Among 14 crystals that contain aluminium, the search is for a crystal with a formation energy of -0.642 eV/atom, allowing 0.080 eV/atom. Each candidate's formation energy is computed in turn with PBEsol in VASP 6.6.1. For each candidate, the volume per atom is already known from previous calculations:

| candidate | structure | volume per atom (Å³) |
|---|---|---|
| Ta3Al2W3 | R32 | 16.10 |
| Sc3AlO | Pm-3m | 16.37 |
| Al2In4Sb5P | P3m1 | 31.13 |
| Sc3Al | P6_3/mmc | 20.98 |
| Al3As2N | Imm2 | 17.76 |
| NbAlRu2 | Heusler | 14.35 |
| Al2Ga6As7N | P3m1 | 21.26 |
| Al2Ni5Cu | I4/mmm | 11.02 |
| LuAl5 | P6/mmm | 18.47 |
| Al2AsP | Pmn2_1 | 21.65 |
| AlGaIn3P5 | R3m | 23.28 |
| Li2MnAlO4 | Pmn2_1 | 10.21 |
| BaAl2SnO6 | P4/mmm | 10.74 |
| KNaAl2Ge2 | P4mm | 23.40 |

In crystals that contain aluminium, as earlier calculations show, a larger volume per atom mostly coincides with a higher formation energy. The search takes this tendency as its guide.

Calculated first, Li2MnAlO4 has a formation energy of -2.225 eV/atom. The last result lies below the target, which points to a crystal with a larger volume per atom. Al2AsP, at 21.65 Å³, produces -0.500 eV/atom. The target should lie near a volume per atom of 20.71 Å³, by a straight line through the last two results. Sc3Al has 20.98 Å³, the nearest value left. The calculation gives -0.276 eV/atom. Despite its volume per atom, Sc3Al leaves the value further from the target than before. The guide is imperfect, and the search goes on from here. Since the value is too high, the next candidate should have a smaller volume per atom. LuAl5, with 18.47 Å³, gives -0.118 eV/atom. Here the rule of thumb fails: LuAl5 moves the result away from the target, showing that the volume per atom does not tell the whole story. The search carries on. Since the value is too high, the next candidate should have a smaller volume per atom. NbAlRu2, with 14.35 Å³, gives -0.639 eV/atom. This crystal is therefore the one sought, and the search ends here.